Dependence of the lattice parameter a of Al6Cu2Ir (P2/m) on pressure

For Al6Cu2Ir (P2/m), we seek the pressure at which the lattice parameter a comes to 5.00 Å within 0.01 Å, using PBEsol calculations in VASP. Calculations are available only at 0, 4, 8, 12 and 16 GPa, so the answer must be chosen from these settings.

The search begins at 0 GPa with a value of 5.06 Å. The value so far is too high. Since pressure usually shortens the lattice parameters, the next run uses 4 GPa, which gives 5.01 Å. The result is within the tolerance, which ends the search after two runs.